We search 10 films that contain nickel for a work function of 4.447 eV, allowing 0.030 eV. One candidate at a time is calculated with r2SCAN in VASP. Before the search, the mean nearest-neighbour distance of each candidate is known from previous calculations, as listed below.

```
candidate        crystal structure    film  mean nearest-neighbour distance (Å)
TiNiGe(010)                   Pnma   3.8 Å                               2.3586
NiTeSe(11-20)                 P3m1   7.5 Å                               2.3729
Co2NiSi6(11-20)              P-3m1   5.6 Å                               2.2791
NbNi3(100)                    Pmmn   4.2 Å                               2.4290
In2Ni3Sb2(001)                C2/m  14.9 Å                               2.5315
BeNi(110)                CsCl type   5.5 Å                               2.2163
NiSbS(001)                   P2_13  11.7 Å                               2.3801
TiNiSi4(101)                P4/mmm  12.6 Å                               2.3649
AlNiCu(110)                   I4mm   4.1 Å                               2.4034
InNi(110)                CsCl type  13.2 Å                               2.6616
```

Among films that contain nickel, a larger mean nearest-neighbour distance mostly goes with a smaller work function, as earlier results show. The search uses this to pick candidates.

The first candidate is NiTeSe(11-20), with a work function of 4.820 eV.

The value exceeds the target. A crystal with a larger mean nearest-neighbour distance is next, In2Ni3Sb2(001) with 2.5315 Å, and it gives 3.896 eV.

Joining the last two results by a straight line gives a mean nearest-neighbour distance of about 2.4369 Å. Among those left, NbNi3(100), at 2.4290 Å, is nearest. Its result is 4.809 eV.

The search ends without a match. From the results so far and the rule that guided the search, the wanted crystal should have a mean nearest-neighbour distance between 2.4290 Å and 2.5315 Å. None of the untried candidates falls in that range. The closest result is that of NbNi3(100), with 4.809 eV.